## Identifying a candidate with the required elastic constant C44 among crystals of space group F-43m

This section searches 10 crystals of space group F-43m for one with an elastic constant C44 of 74.87 GPa within 2.00 GPa. Each candidate's elastic constant C44 is calculated in turn with PET-OMat-S, using UPET.

The candidates and their volume per atom, as obtained in earlier calculations, are tabulated below.

```
candidate  volume per atom (Å³)
Li2InPd                  16.449
Li2InNi                  14.811
LiInCdNi                 16.226
ErScGaAu                 21.258
CoW2Si                   13.960
TaCo4Mo                  12.294
LiLu4ScS8                23.808
Li2InPt                  16.232
LuZrPt4                  18.035
NaLiZr4O8                13.816
```

The choice is guided by earlier results for crystals of space group F-43m, in which a larger volume per atom usually accompanies a lower elastic constant C44.

Starting with LiLu4ScS8 gives an elastic constant C44 of 23.65 GPa. This is too low, so a crystal with a smaller volume per atom comes next: LuZrPt4, whose volume per atom is 18.035 Å³. It gives 75.65 GPa. This meets the target of 74.87 GPa to within tolerance, and the search among the crystals ends.